Sought: a crystal, out of 9 crystals of space group P4/mmm, whose formation energy is within 0.04 eV/atom of −2.93 eV/atom. Method: LDA. Program: SIESTA. One candidate per run. Values of the mean nearest-neighbour distance from earlier calculations are given for each candidate in the table below.

| candidate | mean nearest-neighbour distance (Å) |
|---|---|
| Al2CoRu | 2.48 |
| InMo3 | 2.72 |
| CaMg2BiN | 2.42 |
| MgZn3P2S | 2.46 |
| TaAl2Cu | 2.69 |
| ZrZn4Bi2P2 | 2.49 |
| Ge2SnS3 | 2.69 |
| MgZn3Sb2S | 2.65 |
| Ca2NbFeO6 | 2.02 |

Trend for crystals of space group P4/mmm from earlier results: larger mean nearest-neighbour distance, mostly higher formation energy. The search follows this trend.

The first candidate is CaMg2BiN. Its formation energy comes out as −0.98 eV/atom.

This is too high, so a crystal with a smaller mean nearest-neighbour distance is next: Ca2NbFeO6, with a mean nearest-neighbour distance of 2.02 Å. It gives −2.95 eV/atom.

This is within the tolerance of the target, so this crystal is the one sought.